### Crystals that contain magnesium screened for a target band gap

Calculations with TPSS in VASP are used to identify which of 10 crystals that contain magnesium has a band gap of 4.683 eV, to within 0.200 eV. They are done one candidate at a time. All structures were first relaxed with PBEsol, and the calculations were then performed on them.

The mean atomic mass is already known for each candidate and is listed below.

```
candidate	structure	mean atomic mass (u)
MgGeN2	R3m	31.2
MgZn2CdO4	Pm	41.4
Mg2CdCu3Sb4	P-42m	83.9
Mg2SiO4	Pbam	20.1
MgZn2CdO4	Amm2	41.4
Mg2Cu3O5	I-4m2	31.9
Mg2Cd3O5	I-4m2	46.6
MgCdC2O6	R-3	25.7
Mg2SiO4	P-3m1	20.1
MgZnCo4O8	F-43m	32.4
```

Earlier results for crystals that contain magnesium show that those with a higher mean atomic mass mostly have a smaller band gap. This guides the choice of the next candidate.

The first candidate is MgZnCo4O8, and its band gap comes out as 1.085 eV. This is too low, so a crystal with a lower mean atomic mass is chosen next: Mg2SiO4 (Pbam), with a mean atomic mass of 20.1 u. It gives 4.754 eV. The result falls within the tolerance, and the search among the crystals stops here after two runs.